To find the share of Ge replaced by C at which the density of SiGe2Pb (P-4m2) comes to 7.07 g/cm³ (within 0.09 g/cm³), I did a series of PBEsol calculations with Quantum ESPRESSO. For the setting itself, the options are limited to 0, 25, 50, 75 and 100 %.

First I tried 25 % and got 6.50 g/cm³. Since the value was too low and a single run gives no direction, I tried 0 % next and got 6.12 g/cm³. The step moved away from the target, so the next run was at 75 %, on the other side, giving 7.28 g/cm³. A linear estimate from the last two runs gives about 61 %. Running at 50 %, the nearest setting available, gave 7.04 g/cm³. With that, the target of 7.07 g/cm³ is met within the tolerance, and the search is done.